The task is to find, among 9 crystals of four elements, one whose refractive index is 1.93 to within 0.04. Each candidate is calculated separately with HLE16 in VASP. All crystal structures had first been relaxed with HSE06, and the calculations start from these.

We begin from earlier calculations, which give the following band gap for the candidates.

| candidate | structure | band gap (eV) |
|---|---|---|
| Si2GeSn3N8 | Cm | 1.564 |
| Ca2ScTaO6 | Fm-3m | 3.297 |
| BaCa3Sb2O | I4mm | 1.399 |
| AlGa2As2P | Imm2 | 1.612 |
| Li6PIO5 | F-43m | 6.664 |
| BaSr3Sb2O | I4mm | 1.553 |
| Zn2SiSnO6 | R3 | 3.576 |
| B8SbAsP6 | Amm2 | 1.578 |
| Zn2GeSnO6 | R3 | 3.098 |

Earlier results for crystals of four elements show that those with a larger band gap mostly have a lower refractive index. This guides the choice.

Our first choice is B8SbAsP6, and its refractive index is 2.99. This is too high, so the next candidate should have a larger band gap: Li6PIO5, with 6.664 eV. It gives 1.61. Too low. A smaller band gap should help, so the next candidate is Zn2SiSnO6, with a band gap of 3.576 eV. It gives 1.86. A linear estimate based on the last two results points to a band gap of about 2.711 eV. We take Zn2GeSnO6, whose band gap of 3.098 eV is closest among those left, and get 1.91. This crystal meets the target of 1.93 within the tolerance, so it is the one we wanted.